Among 11 films with (11-20) faces, a crystal with an ionisation energy of 7.203 eV within 0.100 eV is sought. The ionisation energy is calculated for one candidate at a time, with PBE in Quantum ESPRESSO. The table below lists the band gap of each candidate, taken from earlier calculations.

| candidate | crystal structure | film | band gap (eV) |
|---|---|---|---|
| LiAlO2(11-20) | R-3m | 8.5 Å | 3.53 |
| LiNbO3(11-20) | R3c | 7.8 Å | 3.06 |
| SrZn2N2(11-20) | P-3m1 | 3.6 Å | 0.49 |
| AlGaInP3(11-20) | P3m1 | 4.0 Å | 2.03 |
| HgCdTe2(11-20) | R3m | 9.4 Å | 0.90 |
| BaCuP(11-20) | P6_3/mmc | 8.5 Å | 0.53 |
| Mg2ZnHgTe4(11-20) | R3m | 6.9 Å | 1.58 |
| CdZnS2(11-20) | R3m | 6.0 Å | 2.00 |
| AlGa2P3(11-20) | P3m1 | 3.9 Å | 2.02 |
| SrIn2SbP(11-20) | P6_3mc | 4.4 Å | 0.52 |
| MgZn4SeS4(11-20) | R3m | 3.9 Å | 2.99 |

For films with (11-20) faces, earlier results indicate that the ionisation energy is mostly higher where the band gap is larger. Candidates are chosen accordingly.

For Mg2ZnHgTe4(11-20), the first candidate, an ionisation energy of 5.343 eV is obtained. A larger band gap is sought because the last value is too low. The candidate LiNbO3(11-20) (3.06 eV) is taken and gives 7.173 eV. The crystal sought is thereby found, and no further candidates are examined.